Which of the 10 crystals of 5 elements has a band gap of 3.757 eV, within 0.100 eV, is found by calculating candidates in turn with PBE in VASP. The mean atomic mass is already known for each candidate and is listed below.

```json
[
  {"candidate": "BaZr2TiPb2O9", "structure": "P3m1", "mean atomic mass (u)": 61.74},
  {"candidate": "CsRbTl2Bi4O8", "structure": "C2", "mean atomic mass (u)": 99.44},
  {"candidate": "Al2GaInAsP3", "structure": "Pmm2", "mean atomic mass (u)": 50.79},
  {"candidate": "NaZnP2HO7", "structure": "P-1", "mean atomic mass (u)": 21.94},
  {"candidate": "LaZrAlPbO6", "structure": "F-43m", "mean atomic mass (u)": 56.03},
  {"candidate": "Ga6SbAs3PN", "structure": "Cm", "mean atomic mass (u)": 67.49},
  {"candidate": "SrZrHfSnO6", "structure": "R3m", "mean atomic mass (u)": 57.20},
  {"candidate": "Al3Ga2InTe4S4", "structure": "Pm", "mean atomic mass (u)": 69.56},
  {"candidate": "KLaZrSnO6", "structure": "I4/mmm", "mean atomic mass (u)": 48.39},
  {"candidate": "ZrHfTa2Nb2N6", "structure": "Cm", "mean atomic mass (u)": 75.12}
]
```

The choice is guided by earlier results for crystals of 5 elements: in these, a higher mean atomic mass mostly comes with a smaller band gap.

1. The search begins with Al2GaInAsP3, which gives 1.454 eV.
2. Too low. Next is a crystal with a lower mean atomic mass, namely NaZnP2HO7 (21.94 u), which gives 4.425 eV.
3. Too high, so a higher mean atomic mass is chosen: KLaZrSnO6, at 48.39 u. Result: 3.702 eV.

This crystal meets the target 3.757 eV within the tolerance, so it is the one sought. The search ends after three runs.